The task is to find which of 8 crystals that contain zirconium has a formation energy of -1.732 eV/atom, within 0.100 eV/atom. The formation energy is calculated with MACE-MPA-0 in MACE, one candidate at a time. We begin from the mean nearest-neighbour distance of the candidates, available from earlier calculations and listed below.

```
candidate,mean nearest-neighbour distance (Å)
ZrPbSeO2 (P4/mmm),2.414
ZrRuN (Pmn2_1),2.123
ZrSn3O8 (Immm),2.097
Zr2TiN (P6_3/mmc),2.479
Zr4HfO10 (I4/m),2.215
ZrAlFe4 (Pmma),2.510
Zr3Ge4Sn (P-43m),2.664
ZrHfSi2O8 (Imm2),1.822
```

Among crystals that contain zirconium, a larger mean nearest-neighbour distance has mostly gone together with a higher formation energy in earlier results, and the search makes use of this.

The first candidate is Zr2TiN, whose formation energy comes out as -0.815 eV/atom. Since the value is too high, the next candidate is Zr4HfO10, with a smaller mean nearest-neighbour distance of 2.215 Å. Its result is -3.494 eV/atom. A straight line through the last two points meets the target at a mean nearest-neighbour distance of about 2.389 Å. The nearest candidate left, ZrPbSeO2 with 2.414 Å, gives -1.924 eV/atom. The search therefore finishes without finding the crystal it was meant to find. From the values obtained and the rule behind the choice of candidates, one expects that crystal to have a mean nearest-neighbour distance in the range from 2.414 Å to 2.479 Å. The candidates still untried all lie outside this range. The closest value seen so far is -1.924 eV/atom, obtained for ZrPbSeO2.